The isotopically pure lattice thermal conductivity at 300 K of MgZn2SeS2 (P3m1) as a function of the biaxial strain in the (0001) plane

At which biaxial strain in the (0001) plane does the isotopically pure lattice thermal conductivity at 300 K of MgZn2SeS2 (P3m1) reach 11.7 W/(m K), within 0.1 W/(m K)? We answer this with a series of PET-OMat-S calculations in UPET. Runs were possible at -1, -0.5, 0, +0.5 and +1 % and at no other settings, which limits the question to these points.

We begin at 0 %, which yields 12.7 W/(m K).

This is too high, and a single run does not show which way to go, so a second run is made at +1 %. It gives 11.7 W/(m K).

The value is therefore acceptable, and the search concludes after two runs in total.